Matching a given volume per atom among crystals that contain copper

The aim is to find which of 13 crystals that contain copper has a volume per atom of 26.750 Å³, within 0.600 Å³. The volume per atom is calculated for one candidate at a time with PBEsol in GPAW.

The mean atomic mass of each candidate is already known and is listed below.

```
candidate     structure  mean atomic mass (u)
Cs6Cu2SO          P-3m1                    97
CuAgO4             Amm2                    39
AlCoCuRh          F-43m                    63
LiVCu2S4          P-42m                    39
LaCdCuPt          F-43m                   127
Cu2PdPtO4          P2/m                    62
Cu2HgSiTe3Se         P1                   102
Cu6HS2Cl             C2                    48
CuPbTe2          P4/mmm                   131
Hf2AlCu            P3m1                   112
SrCu4CS           P-6m2                    55
CuScO2         P6_3/mmc                    35
InCuSeS            Pmm2                    72
```

Previous results for crystals that contain copper show mean atomic mass and volume per atom rising together in most cases, those with a higher mean atomic mass having a larger volume per atom. This was used to direct the search.

The search begins with SrCu4CS, which gives 16.734 Å³. This result is too low, so a crystal with a higher mean atomic mass is taken next: Cu2HgSiTe3Se, with 102 u. It gives 26.083 Å³. The straight line through the two latest results indicates a mean atomic mass of about 105 u. Among those left, Hf2AlCu, at 112 u, is nearest. It yields 18.064 Å³. For Hf2AlCu, the value departs from the target against the expected trend. This shows that other factors besides the mean atomic mass play a part. The search continues. Since the result is too low, CuPbTe2 is chosen next for its higher mean atomic mass of 131 u. Its calculated value is 26.781 Å³. As the result lies within the tolerance, the search ended with this crystal.